Which of 11 crystals that contain titanium has a band gap of 0.352 eV, within 0.040 eV? Calculations with LAK in VASP, one candidate at a time, can find out. The structures themselves come from an earlier relaxation with r2SCAN+D3(BJ).

Already on hand for all candidates is the mean atomic mass, given below.

```
candidate,mean atomic mass (u)
TiS2 (CdI2 type),37
ZrTiSe4 (P2/m),76
TiSn2S6 (P-31m),53
Ti4SeS7 (P3m1),41
TiWTe2Se2 (P-6m2),107
TiPtTe4 (P2/m),126
Ti2SnS6 (P-31m),45
TiMoTe2Se2 (P3m1),93
HfTiS6 (Pm),52
HfTi3Se8 (P-3m1),79
Hf2TiS6 (C2/m),66
```

Guided by earlier results for crystals that contain titanium, the search relies on the finding that those with a higher mean atomic mass mostly show a smaller band gap.

The search starts with Ti4SeS7, which gives 0.000 eV. To bring the value up, a crystal with a lower mean atomic mass is chosen: TiS2, at 37 u. It gives 0.361 eV. This is the crystal the search was looking for, found after two runs.